**Finding a crystal with a specified ionisation energy among films with (110) faces**

For 15 films with (110) faces, the aim is to find one with an ionisation energy of 6.751 eV (tolerance 0.200 eV). The ionisation energy was obtained one candidate at a time, using HSE06@PBE in GPAW. All structures were relaxed with r2SCAN before these calculations were carried out. Values of band gap known from earlier calculations are listed below for each candidate:

```
candidate      crystal structure              film  band gap (eV)
BeS(110)             zinc blende            15.5 Å          3.785
MgGeP2(110)                I-42d             6.1 Å          1.270
YAsO4(110)              I4_1/amd             5.0 Å          5.500
LiGaSe2(110)               I-42d            10.4 Å          3.320
TaRhO4(110)               I4_1md             7.1 Å          2.088
NaNO2(110)                  Imm2            12.1 Å          4.408
SiGe(110)            zinc blende  15.9 Å, H-capped          1.504
CdHgS2(110)               Pmn2_1            14.6 Å          1.695
SnSiO4(110)               C222_1            15.3 Å          4.446
LiInO2(110)             I4_1/amd             6.1 Å          3.116
AlAs(110)            zinc blende            10.1 Å          1.496
Ba2MgSO6(110)              Fm-3m             8.2 Å          2.888
RbNaF2(110)               P4/mmm            10.6 Å          6.421
SiC(110)             zinc blende   9.2 Å, H-capped          2.991
C(110)                   diamond   5.0 Å, H-capped          3.187
```

Since earlier results for films with (110) faces show that a higher ionisation energy is mostly found together with a larger band gap, the candidates were chosen accordingly.

The search begins with SiGe(110). Its ionisation energy comes out as 4.774 eV.

The value is too low. A candidate with a larger band gap, BeS(110) at 3.785 eV, was calculated next and yields 7.077 eV.

Taking the last two results as a straight line, the target corresponds to a band gap of roughly 3.462 eV. LiGaSe2(110) (3.320 eV) is the nearest remaining candidate, and 6.644 eV is obtained for it.

The result lies within tolerance, so this is the crystal being searched for.